We calculate the density of Si2N2O (Cmc2_1) with PET-OMAD-S in UPET at several values of the pressure until it equals 2.882 g/cm³ within 0.020 g/cm³. The available settings are 0, 4, 8 and 12 GPa, and no others.

First, at 12 GPa, the result is 3.133 g/cm³.

The current value is too high. As pressure raises the density, 4 GPa is the setting to try next. It gives 2.871 g/cm³.

The result is close enough to 2.882 g/cm³, so the search is complete after two runs.

An interpolation between the runs gives about 4.34 GPa for exactly 2.882 g/cm³.